Target: a Young's modulus of 405.7 GPa, within 10.0 GPa. Candidates: 15 crystals that contain zirconium. Method: PET-MAD-S 1.6 in UPET, one calculation at a time. Each candidate has a known formation energy from earlier work. The values are these:

```
candidate	formation energy (eV/atom)
Zr4Ge3Sn (P3m1)	-0.0853
ZrSi4GeN8 (R3m)	-0.8552
ZrWN (P4/nmm)	-0.2743
ZrPtGe2 (Pmn2_1)	-0.5974
ZrNb3N4 (C2/m)	-1.3628
ZrHf3CN3 (Pmm2)	-1.7691
ZrTiN2 (P4/mmm)	-1.9086
ZrC (zinc blende)	-0.4348
ZrHfGe2S8 (P422)	-0.9432
Zr2HfTi2N5 (Immm)	-1.9298
Zr4HfTi3Si8 (Pm)	-0.8842
ZrVRu (P-62m)	-0.1668
ZrHfN2 (P-6m2)	-1.9526
Zr3CN (R-3)	-1.2620
ZrHf5C6 (C2/m)	-1.1102
```

Among crystals that contain zirconium, earlier results link the two properties. When the formation energy is higher, the Young's modulus is mostly lower. The choice follows this. Zr4HfTi3Si8 is calculated first. It gives 223.7 GPa. The last result is too low. So a crystal with a lower formation energy is next: ZrHf3CN3, with −1.7691 eV/atom. It gives 363.4 GPa. The result is below the target. So the next pick is ZrHfN2, with a lower formation energy of −1.9526 eV/atom. It gives 412.4 GPa. This crystal matches the target 405.7 GPa. The search stops after three runs.